Searching among crystals of space group P3m1 that contain sulfur for a crystal with a chosen minimum direct gap

Among 9 crystals of space group P3m1 that contain sulfur, one with a minimum direct gap of 0.307 eV within 0.040 eV is sought. The calculations use PBEsol+D3(BJ) in Quantum ESPRESSO, one candidate at a time. These results rest on structures relaxed earlier with PBE+D3(BJ).

The mean atomic mass is already known for each candidate and is listed below.

```
candidate	mean atomic mass (u)
Al4SeS3	35.38
In4SeS3	79.30
Ga4TeSe2S	74.56
In2SeS	85.17
GaInSeS	73.89
Al4TeSe2S	53.19
Ga4SeS3	56.76
Ga2In2Se3S	79.76
Ga4TeSeS2	68.70
```

Guiding the choice is a rule from earlier results for crystals of space group P3m1 that contain sulfur: as mean atomic mass rises, minimum direct gap mostly falls.

The first candidate is Ga4SeS3, with a minimum direct gap of 1.278 eV. Too high. Next is Ga2In2Se3S, whose mean atomic mass of 79.76 u is higher, with a result of 0.314 eV. With this result the crystal that was looked for has been found.